Goal: find the biaxial strain in the (10-10) plane at which the minimum direct gap of ZnHgS2 (P3m1) reaches 0.362 eV, within 0.008 eV. Calculations with PBEsol in GPAW 26.7.0 answer this. Possible settings: -1, -0.5, 0, +0.5 and +1 % only.

At 0 % the result is 0.425 eV. Too high, with no direction known from one run. Second run at -1 %: 0.439 eV.

The last step went the wrong way, so the next run is at +0.5 %, on the other side. It gives 0.385 eV. Following a straight line through the last two runs, about +1.14 % should hit the target. At +1 %, the nearest setting available, the result is 0.345 eV. No available setting gives 0.362 eV within the tolerance. Between the neighbours +0.5 % and +1 % it would be reached at about +0.79 %, judging by a straight line through their results. Closest run: +1 %, 0.345 eV.